Out of 12 crystals that contain sulfur, we want the one with a maximum zone-centre phonon frequency without LO shift of 498 cm⁻¹, within 7 cm⁻¹. Candidates are calculated in turn with r2SCAN+D3(BJ)-ATM, using the unnamed code.

The table shows the mean nearest-neighbour distance of every candidate, taken from earlier calculations.

| candidate | mean nearest-neighbour distance (Å) |
|---|---|
| Ta2S5 (C2/c) | 2.3049 |
| ZnS (zinc blende) | 2.3250 |
| WS2 (P6_3/mmc) | 2.4061 |
| HfSeS (P3m1) | 2.5845 |
| K2S3 (Cmc2_1) | 2.5097 |
| LiNbS3 (R3c) | 2.3451 |
| NbMoS4 (P-6m2) | 2.4379 |
| CdS (wurtzite) | 2.5343 |
| Y2CdS4 (spinel) | 2.6054 |
| ZrSn3S8 (R-3m) | 2.5716 |
| Zn3BeS4 (P-43m) | 2.2046 |
| ZnS (wurtzite) | 2.3249 |

For crystals that contain sulfur, earlier results point to a pattern: when the mean nearest-neighbour distance is larger, the maximum zone-centre phonon frequency without LO shift is mostly lower. We choose candidates with that in mind.

Starting with CdS, we get 300 cm⁻¹. Since that is too low, we choose Zn3BeS4, with a smaller mean nearest-neighbour distance of 2.2046 Å, and obtain 499 cm⁻¹. That matches the target 498 cm⁻¹ within the tolerance, so this is the crystal we wanted.